Dependence of the density of ZrCdSeC (P3m1) on the strain along [0001] under uniaxial stress and choice of a working point

For ZrCdSeC (P3m1), the strain along [0001] under uniaxial stress is to be found at which the density comes to 5.17 g/cm³ ± 0.01 g/cm³. Each setting is calculated with PBE in the unnamed plane-wave code. Within this protocol, a run can be made at each of -2, -1, 0, +1 and +2 %, and at no setting outside this list.

Run 1 is made at -1 %. It gives 5.28 g/cm³.
The present result is too high, and stretching a crystal usually lowers its density. This points to 0 % as the next setting. There the value comes out at 5.25 g/cm³.
Assuming a straight-line dependence through the last two runs, the target would be met at about +2.7 %. At +2 %, the nearest available setting, the result is 5.17 g/cm³.
That is within the tolerance, and no further run is needed.